This entry records a search among 11 crystals that contain silver for one with an effective electron mass of 0.22 mₑ, to within 0.01 mₑ. Candidates are calculated one after another using HSE06 in the unnamed plane-wave code. The crystal structures were relaxed beforehand with r2SCAN.

For each candidate, the minimum direct gap is available from earlier work and is summarised here.

| candidate | minimum direct gap (eV) |
|---|---|
| ZnAg2GeTe4 (I-4) | 0.872 |
| Ag3PS4 (I-42m) | 2.459 |
| Cu2AgPSe4 (I-42m) | 1.250 |
| CdAg2SiSe4 (I-42m) | 1.429 |
| AgC2N3 (Cmcm) | 4.550 |
| MgAg2SnS4 (I-42m) | 1.641 |
| BeAg2SnSe4 (I-4) | 1.418 |
| MgAg2SnSe4 (I-42m) | 1.016 |
| GaAgO2 (P3m1) | 2.799 |
| GaAgSnS4 (I-4) | 2.600 |
| CdAg2GeSe4 (I-42m) | 0.846 |

The choice is guided by a trend seen in earlier results for crystals that contain silver: where the minimum direct gap is larger, the effective electron mass is mostly larger as well.

First, MgAg2SnSe4 was calculated, giving 0.14 mₑ. The result falls short of the target. The next candidate is therefore MgAg2SnS4, whose minimum direct gap is larger at 1.641 eV. Its result was 0.22 mₑ. This identifies the crystal in question, and no further candidates were examined.